**Searching crystals of four elements for a chosen density**

The question was which of 11 crystals of four elements had a density of 6.8 g/cm³, within 0.1 g/cm³. We calculated the density one candidate at a time, with SevenNet-l3i5 in SevenNet 0.13.0.

What we knew going in was the mean atomic mass of each candidate, shown below.

| candidate | structure | mean atomic mass (u) |
|---|---|---|
| HfCoIrSi2 | Cmme | 97.16 |
| ScTaIn2As2 | F222 | 100.90 |
| Hf2SiGeO8 | Imm2 | 48.81 |
| ZnAlGaO4 | Imma | 32.30 |
| La2FeSiO6 | P-1 | 45.77 |
| NiPd2IrSi4 | Pm | 72.01 |
| Zr2HfSiN2 | Amm2 | 69.51 |
| Co2NiIrSi8 | R3m | 49.45 |
| Ba2MnSnO6 | P-3m1 | 54.43 |
| Ba3Ti2TaO9 | P4/mmm | 55.51 |
| KScTi2O6 | Pmm2 | 27.58 |

Earlier results for crystals of four elements showed that those with a higher mean atomic mass mostly had a higher density. We used that to guide the choice.

1. We picked KScTi2O6 to start with, and it came out at 3.6 g/cm³.
2. Since the result was below the target, we moved to a higher mean atomic mass and took Zr2HfSiN2 (69.51 u), which gave 6.8 g/cm³.

That matched the target of 6.8 g/cm³, and the search ended after two runs.